Which of 8 crystals that contain silicon had a Young's modulus of 346.9 GPa, within 10.0 GPa? We calculated one candidate after another with MACE-MPA-0+D3(BJ) in MACE.

Values of volume per atom for all candidates were already available from earlier calculations:

| candidate | structure | volume per atom (Å³) |
|---|---|---|
| HfSiGe2O8 | Cmmm | 9.8 |
| SiGeBi2Te6 | P31m | 32.1 |
| Si7SnC8 | Cm | 11.0 |
| Li2CdSiO4 | C222_1 | 11.8 |
| SiGe5N8 | I-4 | 11.2 |
| SiC5N8 | R-3m | 6.6 |
| HfSiN2O | Cc | 14.9 |
| CuSiSbS | R3m | 21.3 |

The choice was guided by earlier results for crystals that contain silicon: a larger volume per atom mostly went with a lower Young's modulus.

The search began with HfSiN2O, at 128.1 GPa. This was too low, so the next candidate had a smaller volume per atom: SiC5N8, at 6.6 Å³. It gave 385.8 GPa. The linear estimate pointed to a volume per atom of about 7.9 Å³. Among the remaining candidates, HfSiGe2O8 was nearest with 9.8 Å³, and it gave 349.8 GPa. This was the crystal being looked for, and the search ended there.